The question addressed here is at which pressure the lattice parameter b of Ge3SnS4 (Pmmm) comes to 5.419 Å, allowing a deviation of 0.002 Å. Calculations with PBEsol, run in VASP 6.6.1, are used to answer it. Calculations in this data set can be run only at 0, 0.5, 1 and 1.5 GPa, and no intermediate settings are available.

Starting at 0 GPa, the value obtained is 5.456 Å.

The value so far was too high, and since pressure usually shortens the lattice parameters, the search moved to 1 GPa, which gave 5.430 Å.

From a straight line through the previous two points, the target should lie at about 1.42 GPa. The run at 1.5 GPa, the closest setting available, returns 5.418 Å.

With this the search was complete, since the result is within the tolerance.

Each run mentioned in this section appears in the table below, arranged in the order of execution.

```
pressure (GPa)  b (Å)
0               5.456
1               5.430
1.5             5.418
```